Using MS2 in VASP, we search for the biaxial strain in the (0001) plane that gives LaCoO3 (R-3c) a mean nearest-neighbour distance of 2.0113 Å, within 0.0010 Å. Only the settings -1, -0.5, 0, +0.5 and +1 % were available for the calculations.

The search begins at +0.5 %, with a result of 2.0240 Å. The value so far is too high. Since stretching a crystal usually moves its atoms apart, the next setting should lie on the side that corrects this, so we try 0 %, which gives 2.0186 Å. Going by a straight line through the last two runs, the target lies at about −0.68 %. So the next run is at −0.5 %, the nearest possible setting, which gives 2.0135 Å. That moved in the right direction, though not far enough. The next run is further on, at −1 %, with 2.0085 Å. The results for −1 % and −0.5 %, two neighbouring settings, bracket the target of 2.0113 Å, but each lies outside the tolerance. The nearest is the one for −0.5 %, which gives 2.0135 Å. A straight line between the two results crosses the target at about −0.72 %.

To keep track of them, the runs are listed here in the same order in which they were done.

| strain (%) | mean nearest-neighbour distance (Å) |
|---|---|
| 0.5 | 2.0240 |
| 0 | 2.0186 |
| −0.5 | 2.0135 |
| −1 | 2.0085 |